Our task is to find, among 9 crystals of two elements, a crystal with an electronic permittivity of 4.532, within 0.100. Each candidate is calculated in turn with PBE, using Quantum ESPRESSO 7.5. Each candidate's minimum direct gap is already available from earlier calculations, and the table below sets these values out.

```
candidate	minimum direct gap (eV)
MgS (wurtzite)	3.4
BaO (NiAs type)	2.6
K2S (antifluorite)	2.5
HfO2 (P4_2/mnm)	4.0
LiF (rock salt)	8.9
MgSe (rock salt)	2.4
MgH2 (Pbcn)	3.8
AlP (wurtzite)	2.3
LiCl (rock salt)	6.3
```

Our choice is guided by earlier results for crystals of two elements, in which a larger minimum direct gap mostly went along with a lower electronic permittivity.

The first candidate is MgSe, and the calculation gives an electronic permittivity of 6.647. As the last result is too high, we pick HfO2, whose minimum direct gap of 4.0 eV is larger, and find 4.572. With this result inside the tolerance, we have found the crystal we were looking for.